Among 10 crystals that contain tin, the one with a density of 9.90 g/cm³, within 0.20 g/cm³, was sought by calculating one candidate after another with PBEsol in GPAW. Known values of the mean atomic mass for all candidates are collected in the following table.

\begin{tabular}{lrr}
\hline
candidate & structure & mean atomic mass (u) \\
\hline
Si4Ge3Sn & P3m1 & 56 \\
BaAu2Sn2 & P4/nmm & 154 \\
Ge5SnPb4 & Imm2 & 131 \\
Ge3Sn & R3m & 84 \\
Si5SnC2 & P-42m & 35 \\
Cu2SnO4 & spinel & 44 \\
Ca3SnH2 & Cmcm & 40 \\
Cr6SiSnB & P-6 & 52 \\
Sr2TiSnO6 & I4/m & 44 \\
AgAu6Sn5 & P3m1 & 157 \\
\hline
\end{tabular}

Among crystals that contain tin, a higher mean atomic mass has mostly gone along with a higher density in earlier results, which served as a guide in this search. The first candidate is Sr2TiSnO6, whose density comes out as 5.82 g/cm³. Since the result lies below the target, the next candidate has a higher mean atomic mass. It is Ge5SnPb4, at 131 u, and it gives 7.07 g/cm³. Being too low, the result leads to AgAu6Sn5, a candidate with a higher mean atomic mass of 157 u. Its calculation gives 12.35 g/cm³. The two most recent results, joined by a straight line, point to a mean atomic mass near 145 u, and BaAu2Sn2, with 154 u the closest of those left, gives 9.97 g/cm³. That matches 9.90 g/cm³ within the tolerance, so this crystal is the one being looked for.